### Among silicon vacancies, one crystal with the wanted defect formation energy

Calculations with PBEsol in GPAW are used to identify which of 11 silicon vacancies reaches a defect formation energy of 2.9 eV, within 0.3 eV. The candidates are treated one at a time. Earlier calculations provide the outward shift of the neighbours of each candidate, as listed below.

| candidate | crystal structure | defect | mean outward shift of neighbours (Å) |
|---|---|---|---|
| TaSiC2 | R3m | Si vacancy, cell of 27 atoms | 0.34 |
| Si2Ge2SnC | P3m1 | Si vacancy (next to 4 Ge), cell of 23 atoms | −0.40 |
| Si5Ge2C | Pmm2 | Si vacancy (site 2 of 3), cell of 31 atoms | −0.30 |
| Si14GeC | P3m1 | Si vacancy (site 2 of 14), cell of 47 atoms | −0.41 |
| SiGe2 | P3m1 | Si vacancy (site 2 of 2), +4.5% biaxial strain in the (0001) plane, cell of 23 atoms | −0.16 |
| ZrSi2Ge3N8 | R-3m | Si vacancy, cell of 27 atoms | 0.22 |
| Ge2SiN4 | Imma | Si vacancy, cell of 27 atoms | 0.41 |
| Si | diamond | Si vacancy, cell of 53 atoms | −0.18 |
| W2MoSi3Ge3 | Cm | Si vacancy (next to 3 Ge, 2 Mo, 2 Si and 3 W), cell of 26 atoms | −0.03 |
| SiGeSn | P3m1 | Si vacancy (next to 4 Sn), cell of 23 atoms | −0.23 |
| Si4GeSn2C5 | P3m1 | Si vacancy (site 1 of 4), cell of 35 atoms | −0.17 |

The choice of candidates is guided by a trend seen in earlier results for silicon vacancies, in which a larger outward shift of the neighbours is mostly accompanied by a higher defect formation energy. Calculated first, the Si vacancy in ZrSi2Ge3N8 has a defect formation energy of 10.0 eV. The last result lies above the target, which points to a crystal with a smaller outward shift of the neighbours. The Si vacancy in Si14GeC, at −0.41 Å, produces 2.8 eV. This crystal fulfils the requirement, and no further candidates need to be examined.